# CoPd (R-3m) and the biaxial strain in the (10-10) plane needed for a target volume per atom

We look for the biaxial strain in the (10-10) plane that brings the volume per atom of CoPd (R-3m) to 13.51 Å³, within 0.02 Å³, using MACE-MPA-0 calculations in MACE. Only the settings -1.5, -0.75, 0, +0.75 and +1.5 % are available for calculation.

The first run, at 0 %, gives 13.46 Å³. The current value is too low. It is known that stretching a crystal usually gives it more volume, so the search shifts to +1.5 % and finds 13.70 Å³. With 0 % and +1.5 % on either side of the target, we choose +0.75 % between them and obtain 13.58 Å³. Between 0 % and +0.75 %, which are adjacent settings, the result passes through 13.51 Å³ somewhere, but neither setting lands close enough. 0 % gets nearest, at 13.46 Å³. A straight-line estimate places the crossing at about +0.31 %.

The table that follows brings the runs together in the order in which we performed them.

| strain (%) | volume per atom (Å³) |
|---|---|
| 0 | 13.46 |
| 1.5 | 13.70 |
| 0.75 | 13.58 |